We look for the pressure that brings the band gap of ZnSn3O4 (P4mm) to 0.676 eV, with a tolerance of 0.030 eV, using PBE+D3(BJ)+U calculations in VASP 6.6.1. Calculations are possible at 0, 1.5, 3 and 6 GPa, but not at any setting in between.

We start at 3 GPa, which gives 0.224 eV.

That value is too low, but a single run does not show in which direction to move. A second run at 1.5 GPa gives 0.416 eV.

From a straight line through the two most recent points, the target lies near -0.5 GPa. At 0 GPa, the nearest available setting, the result is 0.655 eV.

As this falls within the tolerance, we stop the search, having made three runs in total.